Which of 11 crystals that contain magnesium has a minimum direct gap of 1.739 eV, within 0.060 eV? We calculate the minimum direct gap for one candidate at a time with SCAN in VASP. The crystal structures come from a prior relaxation with PBE.

The table below lists the known mean atomic mass for every candidate.

| candidate | structure | mean atomic mass (u) |
|---|---|---|
| Mg2SiSnO6 | R3 | 29.1 |
| Li2MgNb2O7 | I4/mmm | 28.0 |
| Mg2Cd3Te4S | Cm | 92.8 |
| Mg2Zn2CdO5 | R3m | 37.2 |
| MgZnO2 | Pmmn | 30.4 |
| MgCdSe2 | P3m1 | 73.7 |
| MgCdCo4O8 | F-43m | 35.7 |
| SrMg2Sn2S5 | I4/mmm | 53.4 |
| MgPb2SeS2 | Immm | 97.0 |
| MgZn2O3 | P6_3mc | 33.8 |
| MgSnO2 | Imma | 43.8 |

Among crystals that contain magnesium, a higher mean atomic mass mostly goes with a smaller minimum direct gap, according to earlier results. The search uses this to choose among the candidates.

First, we calculate MgZnO2 and obtain 2.622 eV. The result lies above the target. We move to a higher mean atomic mass and take SrMg2Sn2S5 (53.4 u), which yields 0.379 eV. We next calculate Mg2Zn2CdO5, whose mean atomic mass of 37.2 u lies nearest to the estimate of about 39.5 u from a straight line through the last two results. It gives 1.019 eV. This is too low, so the next candidate has a lower mean atomic mass: MgZn2O3, at 33.8 u. It gives 1.724 eV. With this result, the crystal matches the target, and the search finishes.